Here we look for a crystal among 12 crystals that contain tellurium with a density of 4.39 g/cm³, within 0.09 g/cm³, calculating the density with LDA in CP2K 2026.2 candidate by candidate. The mean atomic mass of each candidate is already known and listed below.

```
candidate              mean atomic mass (u)
Ge6Te2Se3S (C2/m)                      80.0
MgGe2SnTe5 (P3m1)                     102.9
ZrTiPTe2 (R3m)                         85.1
As4Te4SeS (P2/m)                       92.1
Cd4Te2SeS (P-42m)                     102.0
Mg4SnTe2S3 (I4mm)                      56.7
MgMnTeSe (Pmm2)                        71.5
Al6In2Te2Se3S3 (P3m1)                  61.2
Ga3Te2Se (C2/m)                        90.6
FeTeSe (Pmn2_1)                        87.5
GeTe (rock salt)                      100.1
GeSnTeSe (P4mm)                        99.5
```

Earlier results for crystals that contain tellurium show that those with a higher mean atomic mass mostly have a higher density, which helps guide the choice.

Starting with Al6In2Te2Se3S3, the calculation gives 4.04 g/cm³. That is below the target. Next comes MgMnTeSe, with a higher mean atomic mass of 71.5 u, and it gives 4.35 g/cm³. This crystal is within the tolerance, and the search is complete.